A target longitudinal speed of sound among crystals that contain beryllium

The question: which of 11 crystals that contain beryllium has a longitudinal speed of sound of 5.285 km/s, within 0.200 km/s? The longitudinal speed of sound is calculated with PBE in VASP, for one candidate at a time. We start from known values. Earlier calculations give the mean nearest-neighbour distance listed here for each candidate.

| candidate | mean nearest-neighbour distance (Å) |
|---|---|
| BaBe3O4 (P-62c) | 1.7441 |
| Be2AlNi3 (P-3m1) | 2.2995 |
| Be5Pd (F-43m) | 2.2373 |
| MgBe3O4 (Cm) | 1.6852 |
| Zn2Be2TeSe3 (Pmm2) | 2.3497 |
| BeCdSn2P4 (I-4) | 2.3430 |
| Be2C (antifluorite) | 1.8755 |
| Zn3BeS4 (P-43m) | 2.2248 |
| LiBeAs (P4/nmm) | 2.4439 |
| BeCd2TeSe2 (P3m1) | 2.4939 |
| Zn2BeHgS4 (P3m1) | 2.2905 |

Earlier work on crystals that contain beryllium helps here. In those crystals, the longitudinal speed of sound mostly falls as the mean nearest-neighbour distance rises. So we pick candidates accordingly.

Our first choice is Be2AlNi3. The calculation gives 6.222 km/s. Too high. The next candidate should have a larger mean nearest-neighbour distance. We take BeCdSn2P4 (2.3430 Å), which gives 5.141 km/s. The search ends here. This crystal is the one.